Target: a band gap of 1.481 eV ± 0.006 eV for Pb6Te3Se2S (C2). Runs with PBE0@PBE in GPAW 26.7.0 vary the biaxial strain in the (100) plane until the target is met. Structure relaxation precedes these calculations and uses PBE. Runs are possible only at 0, +0.8, +1.6 and +2.4 %.

At +0.8 %, the first result is 1.524 eV. The value is too high. To learn which way it moves, we run at +1.6 % as well and obtain 1.478 eV. That is within the tolerance. The search ends after two runs.